Tuning the volume per atom of TaNbMo2As4 (Pm) by biaxial strain in the (001) plane

Question: at which biaxial strain in the (001) plane does the volume per atom of TaNbMo2As4 (Pm) come to 16.68 Å³, within 0.03 Å³? I answer it with PET-OMat-S calculations in UPET 0.3.1. Runs are possible at -3.6, -2.4, -1.2 and 0 % only.

I begin with 0 % and get 17.32 Å³. The value so far is too high. Since stretching a crystal usually gives it more volume, I moved to -2.4 %, which gave 16.88 Å³.

Drawing a straight line through the last two results, I expect the target at about -3.5 %. At -3.6 %, the nearest setting, the result is 16.69 Å³. Done. -3.6 % gives 16.69 Å³, close enough to 16.68 Å³.